The target is an ionisation energy of 5.7 eV for HfSe2 (P6_3/mmc), with a tolerance of 0.1 eV. Runs with PBE in GPAW 26.7.0 are made at different values of the number of layers until it is met. The geometries used here come from an earlier relaxation with PBE+D3(BJ). No settings other than 1, 2, 3 and 4 layers can be run.

The search begins at 1 layer, which yields 6.3 eV. The opening run, at an outermost setting, returned a value above the target. All remaining candidates lie on one side of it. The search continues with 2 layers, which gives 6.1 eV. The last step went the right way but not far enough. The next run is at 3 layers, further on. It gives 5.9 eV. The right direction is now known, but more is needed. The next run at 4 layers gives 5.7 eV. This lies within the tolerance of the target, and the search ends.

The following table summarizes every run in chronological order.

| layers | ionisation energy (eV) |
|---|---|
| 1 | 6.3 |
| 2 | 6.1 |
| 3 | 5.9 |
| 4 | 5.7 |